The target is a volume per atom of 17.064 Å³ for ZrHf3Si4 (Pm), within 0.050 Å³. The setting to vary is the biaxial strain in the (001) plane. Each run uses PBE in VASP. We can run the calculation at -2.4, -1.2, 0, +1.2 and +2.4 %, and at no other setting.

We start at 0 %. The result is 17.297 Å³.

The value so far is too high. We know that stretching a crystal usually gives it more volume. The next setting is therefore -1.2 %. It gives 17.056 Å³.

17.056 Å³ is close enough to 17.064 Å³. The search ends at -1.2 %, after two runs.

An interpolation between the runs puts exactly 17.064 Å³ at about -1.16 %.